The aim is to find the number of layers that brings the electron affinity of ZrSe2 (CdI2 type) to 5.572 eV, within 0.007 eV. We answer this with LDA in GPAW 26.7.0. Before computing these values, we optimize the structures with PBE+D3(BJ). The available settings are limited to 1, 2, 3 and 4 layers.

The search begins at 3 layers, which gives 5.553 eV.

The result lies below the target, so we probe 4 layers to see which way the value moves. This run gives 5.574 eV. The search therefore ends after two runs, since the result falls within the tolerance.